For AlBN2 (Pmc2_1), the thickness of a film with (010) faces is varied until the mean nearest-neighbour distance is 1.6573 Å within 0.0001 Å. Each run is an r2SCAN calculation in the unnamed plane-wave code. Possible settings: 5, 10.1, 15.1 and 20.1 Å only.

Starting at 5 Å: 1.5752 Å. The first run used an extreme setting and gave a value that is too low, so only settings on one side remain. Next is 10.1 Å, which gives 1.6560 Å. The last change moved toward the target without reaching it, so 15.1 Å is next and gives 1.6570 Å. The step helped but fell short. Continuing to 20.1 Å gives 1.6573 Å. This is within the tolerance, so the search ends.